For TiW4 (C2/m), I searched for the strain along [010] under uniaxial stress that gives a density of 16.191 g/cm³, within 0.006 g/cm³. The runs used PET-OMat-S in UPET. Any run would have to use one of -2.25, -1.5, -0.75 and 0 %.

I started at 0 %. That gives 16.153 g/cm³. Right now the value is too low. Since stretching a crystal usually lowers its density, I moved to -0.75 %. The value there is 16.191 g/cm³. That result meets the target within the tolerance. No further runs are needed.